# Which of the crystals of space group R-3c has the wanted band gap

The question is which of 15 crystals of space group R-3c has a band gap of 1.74 eV, within 0.10 eV. The band gap is calculated for one candidate at a time, with LDA in SIESTA.

The table below gives the mean nearest-neighbour distance for each candidate. These values come from earlier calculations.

| candidate | mean nearest-neighbour distance (Å) |
|---|---|
| Li2I3 | 2.804 |
| LiTaO3 | 1.942 |
| SO3 | 1.683 |
| Al5Mo | 2.693 |
| AlInS3 | 2.400 |
| Ti2O3 | 1.979 |
| AlInSe3 | 2.541 |
| GaBr3 | 2.547 |
| IrTe6Cl3 | 2.712 |
| Ga2O3 | 1.920 |
| TaCuO3 | 1.960 |
| YAlO3 | 1.940 |
| TaAgO3 | 2.045 |
| TaAl5 | 2.713 |
| ZnGeO3 | 1.795 |

We use a rule from earlier results for crystals of space group R-3c. In these crystals, the band gap mostly falls as the mean nearest-neighbour distance rises. So a larger mean nearest-neighbour distance points to a smaller band gap.

The first crystal tried is Ga2O3. The result is 2.80 eV. The result is too high. The search moves to a larger mean nearest-neighbour distance. The next candidate is AlInS3, at 2.400 Å. It yields 1.17 eV. The value is too low. We therefore choose a crystal with a smaller mean nearest-neighbour distance. That crystal is TaAgO3, with 2.045 Å. It gives 1.66 eV. The result lies within the tolerance. So this is the crystal sought.